The task is to find the strain along [001] under uniaxial stress that brings the volume per atom of In5SbP4 (I-4m2) to 27.94 Å³, within 0.01 Å³, using GFN1-xTB in tblite. Before guessing, remember that the setting can only be -1.5, -0.75, 0, +0.75 and +1.5 %, because those are the runs we are able to do.

We start at +1.5 % and get 28.03 Å³. We are too high at this point. The physics helps here: stretching a crystal usually gives it more volume. So we move to +0.75 %, and that gives 27.98 Å³.

A linear estimate from the last two runs points to about +0.15 %. Taking the nearest available setting, 0 %, we get 27.94 Å³. So we are within the tolerance of the target and can stop here.